### Band gap of Na2Te (antifluorite) as a function of pressure

PBE calculations in VASP locate the pressure that gives Na2Te (antifluorite) a band gap of 2.1 eV, within 0.1 eV. The available runs cover 0, 2, 4 and 6 GPa and no settings in between.

We start at 6 GPa and obtain 2.6 eV. The search opens at the extreme end of the range, and the result there is too high. That leaves settings on one side only. We run 4 GPa next and obtain 2.5 eV. The step helps but does not reach the target. The next run, at 2 GPa, gives 2.3 eV. The straight line through the two latest runs hits the target at about 0.0 GPa. We take 0 GPa, the nearest setting, and obtain 2.0 eV. The result lies within the tolerance, which ends the search after four runs.

The runs described above appear below in chronological order.

<table>
<tr><th>pressure (GPa)</th><th>band gap (eV)</th></tr>
<tr><td>6</td><td>2.6</td></tr>
<tr><td>4</td><td>2.5</td></tr>
<tr><td>2</td><td>2.3</td></tr>
<tr><td>0</td><td>2.0</td></tr>
</table>